Locating a desired electron affinity among films that contain sulfur

Among 11 films that contain sulfur, one with an electron affinity of 2.29 eV, within 0.10 eV, was sought by calculating candidates in sequence with CP2K and PBE. The structures used here had previously been relaxed with r2SCAN.

I list below the band gap of the candidates, as known from earlier calculations.

\begin{tabular}{lrrr}
\hline
candidate & crystal structure & film & band gap (eV) \\
\hline
GaCuS2(110) & I-42d & 5.6 Å & 1.052 \\
Cd2HgTeS2(11-20) & P3m1 & 6.4 Å & 1.460 \\
BaCSNCl(010) & P2\_1/m & 9.3 Å & 4.042 \\
Hg5Te2S3(11-20) & R3m & 6.6 Å & 1.177 \\
MgCdS2(11-20) & P3m1 & 6.1 Å & 2.594 \\
KYS2(11-20) & R-3m & 4.1 Å & 3.038 \\
CsLiS(11-20) & P6\_3/mmc & 8.5 Å & 2.071 \\
InAgS2(110) & I-42d & 8.4 Å & 1.300 \\
MgCd2S3(010) & Imm2 & 12.2 Å & 2.044 \\
AgGaS2(110) & I-42d & 4.1 Å & 2.569 \\
MgCdHg3S5(100) & Imm2 & 4.1 Å & 1.615 \\
\hline
\end{tabular}

Among films that contain sulfur, a larger band gap has mostly gone with a smaller electron affinity in earlier results. This guided the choice of candidates.

I began with AgGaS2(110), which gave 3.78 eV. With the result too high, a larger band gap was called for, and KYS2(11-20) (3.038 eV) came next, giving 2.33 eV. With this result inside the tolerance, this crystal is the one sought, found after two runs.